The aim is to find the biaxial strain in the (0001) plane at which Mn3Fe2Pt (P-3m1) has a volume per atom of 12.280 Å³, to within 0.020 Å³. The runs use PET-OMat-S in UPET 0.3.1. We can only run the calculations at -3.6, -2.4, -1.2 and 0 %.

The first run, at 0 %, gives 12.454 Å³. The current value is too high. From physics, stretching a crystal usually gives it more volume. That points us to -2.4 %, and the run gives 12.127 Å³. A straight line through the last two runs reaches the target at about -1.3 %. The nearest available setting is -1.2 %, which gives 12.283 Å³. This meets the target of 12.280 Å³ within the tolerance. The search is complete.

The table below lists all runs described above, in the order in which they were made.

```
strain (%),volume per atom (Å³)
0,12.454
-2.4,12.127
-1.2,12.283
```